The aim is the biaxial strain in the (001) plane at which the in-plane stress of Cu3AsS4 (Pmn2_1) comes to -1.1 GPa, within 0.3 GPa. The runs use PET-MAD-S 1.6 in UPET. Only the settings -1.6, -0.8, +0.8 and +1.6 % can be computed.

The first run, at +1.6 %, gives 2.5 GPa.

The value so far is too high. Since more stretching needs more tensile stress, the next run uses -0.8 %, which gives -1.3 GPa.

The value falls within the tolerance, and no further runs are needed.